Target for HfO2 (P4_2/nmc): volume per atom of 10.757 Å³, tolerance 0.020 Å³. The setting varied is strain along [001] under uniaxial stress. Calculations use PBEsol in SIESTA. The available settings are -2, -1, 0, +1 and +2 %, and no others can be run.

Run 1: 0 %, result 10.915 Å³. Current result: too high. Because stretching a crystal usually gives it more volume, -2 % is the setting to try next. The run gives 10.744 Å³. Close enough to the target of 10.757 Å³. Search finished.